Using PBE in VASP, we compute the density of states near the Fermi level of 10 crystals that contain lanthanum one by one until a candidate reaches 0.941 states/eV per atom within 0.020 states/eV per atom.

The following table collects the mean nearest-neighbour distance of each candidate as obtained in earlier calculations.

\begin{tabular}{lrr}
\hline
candidate & structure & mean nearest-neighbour distance (Å) \\
\hline
LaRu2SbO6 & R3 & 2.11 \\
LaTiSO2 & P4/mmm & 2.25 \\
LaSi & Cmcm & 2.82 \\
La2AlCu & P4/mmm & 3.21 \\
LaOs2Si2 & I4/mmm & 2.59 \\
LaTaFe4Si4 & C2/m & 2.37 \\
La2FeMoPb2 & P-4m2 & 2.96 \\
LaTe & NiAs type & 3.27 \\
LaMg2 & cubic Laves & 3.28 \\
LaTiFe2O6 & P3m1 & 2.10 \\
\hline
\end{tabular}

The choice follows a trend from earlier results: among crystals that contain lanthanum, a larger mean nearest-neighbour distance mostly comes with a higher density of states near the Fermi level. We start with LaOs2Si2 and obtain a density of states near the Fermi level of 0.517 states/eV per atom. Since the result is too low, the next candidate has a larger mean nearest-neighbour distance. La2AlCu (3.21 Å) gives 0.872 states/eV per atom. The result lies below the target, which points to LaMg2 with its larger mean nearest-neighbour distance of 3.28 Å. It yields 0.954 states/eV per atom. The value matches the target of 0.941 states/eV per atom within the tolerance, so this crystal ends the search after three runs.